## Searching crystals of three elements for a target band gap

Target: a band gap of 3.72 eV, within 0.20 eV. The candidates are 13 crystals of three elements. Their band gap is calculated one by one with r2SCAN in VASP.

The mean nearest-neighbour distance of every candidate is known from earlier calculations. It is listed below.

```
candidate         mean nearest-neighbour distance (Å)
In6Au2Sn (P-3m1)                               2.8667
SrYPb6 (Fm-3m)                                 3.4844
CdSiO3 (C2/m)                                  1.8079
GaCuS2 (Amm2)                                  2.2694
TaNbAs2 (Imm2)                                 2.6168
ZnSiO3 (Amm2)                                  1.6988
VSnO4 (Cmmm)                                   1.9452
Zr3TiO8 (I-42m)                                1.9844
CuRh2S4 (spinel)                               2.3003
MgZn4O5 (Cm)                                   1.9680
V3W4N7 (P3m1)                                  2.1252
AlB3N4 (P-4m2)                                 1.6264
HfVO4 (Pc)                                     1.8954
```

The candidates are crystals of three elements. For such crystals of three elements, earlier results link a larger mean nearest-neighbour distance with a smaller band gap in most cases. The choice relies on this link. A first calculation for HfVO4 gives 0.42 eV. The result is below the target. So a crystal with a smaller mean nearest-neighbour distance comes next: AlB3N4, at 1.6264 Å. It yields 3.92 eV. This crystal is the one sought. The search ends.